Calculations at the GFN1-xTB level with tblite were used to find the biaxial strain in the (010) plane for which the mean nearest-neighbour distance of AlGa3As3P (Cm) equals 2.4580 Å to within 0.0010 Å. Only the settings 0, +0.8, +1.6 and +2.4 % could be sampled in the calculations.

At 0 %, a value of 2.4285 Å was obtained.

The value obtained so far was too low. Since stretching a crystal usually moves its atoms apart, the search moved to +0.8 %, which gave 2.4391 Å.

Linear estimation from the last two runs gives approximately +2.23 %. The calculation was therefore performed at +2.4 %, the nearest setting available, and gave 2.4577 Å.

This result agrees with the target within the tolerance, so that no further runs were required.